## Screening crystals of space group R3m for volume per atom

Among 13 crystals of space group R3m, one with a volume per atom of 13.934 Å³ within 0.600 Å³ is sought. Candidates are calculated one after another using PET-MAD-S 1.6 in UPET.

The table below lists the candidates together with their known mean atomic mass.

```
candidate    mean atomic mass (u)
Al3Ga2As3N2                  47.3
Al2InBP4                     37.9
AlIn3AsP3                    67.4
CuGeAsSe                     72.5
Be3Hg2SeS4                   63.5
CdCu4S5                      52.7
Si7Ge3C4                     33.0
Al3GaInAs5                   64.0
Zn2Cd2HgS5                   71.6
HfTaN2                       96.9
CaSnO2                       47.7
Ba2AuN                      121.4
InAuSb2                     138.8
```

Earlier calculations on crystals of space group R3m indicate that mean atomic mass and volume per atom mostly rise together: a higher mean atomic mass usually accompanies a larger volume per atom. The candidates are chosen accordingly.

Calculated first, CuGeAsSe has a volume per atom of 21.884 Å³.

As the result exceeds the target, the next candidate has a lower mean atomic mass. This is Si7Ge3C4, at 33.0 u, which gives 14.208 Å³.

Si7Ge3C4 meets the target with 14.208 Å³, after two runs.